# Which of the crystals of space group R3m reaches the wanted formation energy?

Among 15 crystals of space group R3m, we look for a formation energy of -0.54 eV/atom, within 0.09 eV/atom. One candidate at a time, MACE-MPA-0+D3(BJ) calculations in MACE give the formation energy.

For each candidate we already know the mean atomic mass, as listed below.

\begin{tabular}{lr}
\hline
candidate & mean atomic mass (u) \\
\hline
GaInCdO4 & 51.6 \\
Y3Sc4N7 & 38.9 \\
CaSnO3 & 41.4 \\
Sb3AsTe4Se2 & 110.9 \\
KNbSe3 & 73.8 \\
ScAlO3 & 24.0 \\
ZrSnPb2O6 & 72.0 \\
Zn3GaInO6 & 43.3 \\
Mg2Zn5O7 & 34.8 \\
GaTlTeSe & 120.2 \\
Y2GaInN4 & 52.3 \\
BiSb3Te3Se3 & 119.4 \\
AgBiAsI & 129.7 \\
BiSb3Te5S & 124.4 \\
NiIBr & 88.5 \\
\hline
\end{tabular}

We choose candidates using a trend from earlier results for crystals of space group R3m: where the mean atomic mass is higher, the formation energy is mostly higher.

For CaSnO3, the first candidate, we get -2.37 eV/atom. Too low, so we pick Sb3AsTe4Se2, with a higher mean atomic mass of 110.9 u, and get -0.14 eV/atom. A straight line through the last two results puts the target at a mean atomic mass of about 98.4 u. Of the crystals left, NiIBr comes nearest, with 88.5 u. It gives -0.51 eV/atom. This crystal matches the target of -0.54 eV/atom, and the search ends.